### Finding a crystal with a given density among crystals that contain sulfur

r2SCAN+rVV10 calculations in VASP 6.6.1 are run on 9 crystals that contain sulfur, one at a time, until one shows a density of 3.495 g/cm³ within 0.200 g/cm³.

The following table gives the mean atomic mass, already known, for each candidate.

```
candidate         mean atomic mass (u)
MoSnS4 (P-6m2)                    57.1
Nb2TeS3 (P3m1)                    68.3
CoPS3 (C2/m)                      37.2
ZrMoS4 (P-6m2)                    52.6
Cr2SBr2O (Pmm2)                   52.0
TaWSn2S8 (Pmm2)                   71.6
HgS (rock salt)                  116.3
Ge2SnSb2S6 (R3m)                  63.6
Re2SeS3 (P3m1)                    91.3
```

The choice follows a trend from earlier results for crystals that contain sulfur: where the mean atomic mass is higher, the density is mostly higher as well. MoSnS4 is calculated first and gives 4.705 g/cm³. Since the value exceeds the target, we pick CoPS3, with a lower mean atomic mass of 37.2 u. Its result is 3.552 g/cm³. This crystal is the match, and the search concludes.